Using r2SCAN in the unnamed code, we look for the strain along [1-100] under uniaxial stress that brings the minimum direct gap of Li8GeO6 (P6_3cm) to 4.319 eV, within 0.005 eV. Keep in mind, though, that runs are possible at 0, +1.5, +3 and +4.5 % and nowhere in between.

First we try 0 %. That gives 4.389 eV. The first run lay at the limit of the available settings, and its value is too high. Of the settings left, +3 % is taken next. The result is 4.319 eV. That is close enough, and with two runs made the search is finished.